### Control of the mean nearest-neighbour distance of TiAlRu2 (P4/mmm) by thickness of a film with (110) faces

The aim was to find the thickness of a film with (110) faces that brings the mean nearest-neighbour distance of TiAlRu2 (P4/mmm) to 2.5699 Å, within 0.0030 Å. The calculations used PBEsol in the unnamed plane-wave code. Calculations are available only at 4.3, 6.4, 8.5 and 10.7 Å.

The starting point was 8.5 Å, which gave 2.5602 Å. The value was too low, but one run cannot show the direction. We therefore ran a second calculation at 6.4 Å and obtained 2.5496 Å. The last run moved away from the target, so we went to the opposite side, at 10.7 Å. This gave 2.5700 Å. This lies within the tolerance of the target value. No further runs are needed.